### Lattice parameter a of Ti2CuAu (P4mm) and the share of Ti replaced by Zr required for a given value

At what share of Ti replaced by Zr does the lattice parameter a of Ti2CuAu (P4mm) reach 3.232 Å, within 0.003 Å? Calculations with MACE-MPA-0 in MACE are used to answer this. Results can be obtained at 0, 6.25, 12.5 and 25 % and at no other setting.

Starting at 6.25 %, one obtains 3.220 Å.

The value falls short of the target. As one run does not reveal the direction, 12.5 % is tried next, giving 3.232 Å. That result lies within the tolerance, and the search is complete.